# A target formation energy among crystals that contain aluminium

Among 10 crystals that contain aluminium, the task is to find a crystal whose formation energy is −1.750 eV/atom to within 0.070 eV/atom. The formation energy is calculated with PBE, in VASP, candidate by candidate.

Earlier calculations give the following mean nearest-neighbour distance for each candidate.

```
candidate          mean nearest-neighbour distance (Å)
YSc2Al2Sb5 (R3m)                                 2.911
AlCo (NiAs type)                                 2.488
Al3Ga2AsP4 (R3m)                                 2.392
AlIn5Sb6 (Immm)                                  3.076
AlIn5Sb4P2 (P3m1)                                2.686
AlGa3In4O12 (R3)                                 2.024
TiAl2Co (R3m)                                    2.560
Al2SbP (Pmn2_1)                                  2.455
AlCuIrRu (P4mm)                                  2.556
Na2Al3AgO6 (C2/m)                                2.074
```

Earlier results for crystals that contain aluminium show that those with a larger mean nearest-neighbour distance mostly have a higher formation energy, which guides the choice.

The search starts with YSc2Al2Sb5, which gives −0.483 eV/atom. As the value is above the target, Al2SbP is chosen next for its smaller mean nearest-neighbour distance of 2.455 Å. It yields −0.348 eV/atom. Against the rule of thumb, Al2SbP lands further from the target. The mean nearest-neighbour distance alone does not decide the outcome, and the search goes on. As the value is above the target, AlGa3In4O12 is chosen next for its smaller mean nearest-neighbour distance of 2.024 Å. It yields −1.784 eV/atom. The result is close enough to the target, and the search among crystals stops here.